Finding the right density among crystals that contain yttrium

Goal: find which of 15 crystals that contain yttrium has a density of 7.7 g/cm³, within 0.2 g/cm³. We calculate the density one candidate at a time with PBEsol in VASP.

For guidance, the mean atomic mass of each candidate, already known:

<table>
<tr><th>candidate</th><th>structure</th><th>mean atomic mass (u)</th></tr>
<tr><td>YRhAs</td><td>I4_1md</td><td>89</td></tr>
<tr><td>YFePt4</td><td>P-6m2</td><td>154</td></tr>
<tr><td>YGaRh3</td><td>cubic perovskite</td><td>93</td></tr>
<tr><td>YScNb2O8</td><td>I-4</td><td>37</td></tr>
<tr><td>GdYGe2</td><td>Amm2</td><td>98</td></tr>
<tr><td>Y2SO2</td><td>P-3m1</td><td>48</td></tr>
<tr><td>YAlSe3</td><td>P6_3/mmc</td><td>71</td></tr>
<tr><td>LaYV2O6</td><td>Pmn2_1</td><td>43</td></tr>
<tr><td>YN</td><td>NiAs type</td><td>51</td></tr>
<tr><td>YNbSe4</td><td>P-4m2</td><td>83</td></tr>
<tr><td>Ba2YTaO6</td><td>Fm-3m</td><td>64</td></tr>
<tr><td>Y4P2Se3</td><td>P-6m2</td><td>73</td></tr>
<tr><td>YNbPb2O6</td><td>Fm-3m</td><td>69</td></tr>
<tr><td>YAgSn</td><td>P6_3mc</td><td>105</td></tr>
<tr><td>LuYV2O8</td><td>I-4</td><td>41</td></tr>
</table>

In earlier results for crystals that contain yttrium, those with a higher mean atomic mass mostly showed a higher density. So we lean on the mean atomic mass when choosing.

1. First candidate: YGaRh3, with a density of 8.5 g/cm³.
2. Too high, so we chose YNbSe4, with a lower mean atomic mass of 83 u. It gives 5.8 g/cm³.
3. The linear estimate points to a mean atomic mass of about 90 u. Closest among the rest is YRhAs, with 89 u. Result: 7.6 g/cm³.

That matches 7.7 g/cm³ within the tolerance, so this is our crystal.